Question: at which biaxial strain in the (001) plane does the volume per atom of PbZrO3 (P4mm) reach 14.06 Å³, within 0.02 Å³? We answer this with LDA calculations in CP2K. The list of possible settings is fixed: -0.75, 0, +0.75 and +1.5 %. Runs at other settings are not possible.

At 0 %, the first calculation gives 14.02 Å³. The last result is too low. The relevant physics is that stretching a crystal usually gives it more volume. +1.5 % lies on the side this suggests. Its result is 14.25 Å³.

The runs at 0 % and +1.5 % lie on either side of the target. A run at +0.75 %, between them, gives 14.13 Å³. The search ends without a match. The target, 14.06 Å³, falls between the results for the neighbouring settings 0 % and +0.75 %. Both miss it by more than the tolerance. 0 % comes closest, at 14.02 Å³. Interpolating linearly gives about +0.27 %.